**Selection of crystals of three elements by maximum zone-centre phonon frequency without LO shift**

The target is a maximum zone-centre phonon frequency without LO shift of 233.9 cm⁻¹, with a tolerance of 10.0 cm⁻¹. The candidates are 10 crystals of three elements. The maximum zone-centre phonon frequency without LO shift comes from PBEsol calculations in the unnamed plane-wave code, one crystal at a time.

The table below gives the known mean atomic mass of every candidate.

| candidate | structure | mean atomic mass (u) |
|---|---|---|
| MgSnP | P4/nmm | 58.0 |
| TiNbSi2 | Immm | 49.2 |
| Ta2RuW | P4/mmm | 161.7 |
| LuTaO4 | P2_1 | 70.0 |
| CuRuMo2 | P4mm | 89.1 |
| Zr2TiAl | P4/mmm | 64.3 |
| MgSc2N | P6_3/mmc | 32.1 |
| Cd3Te2S | P3m1 | 104.1 |
| NbAl5Ir2 | I4/mmm | 76.5 |
| Al7GaAs8 | P-4m2 | 53.6 |

Among crystals of three elements, those with a higher mean atomic mass mostly have a lower maximum zone-centre phonon frequency without LO shift. The search uses this as a guide.

Starting with MgSc2N gives 483.2 cm⁻¹. Above the target. The search turns to CuRuMo2, whose mean atomic mass is 89.1 u, a higher value. Its result is 232.3 cm⁻¹. This crystal is the one sought. The search ends.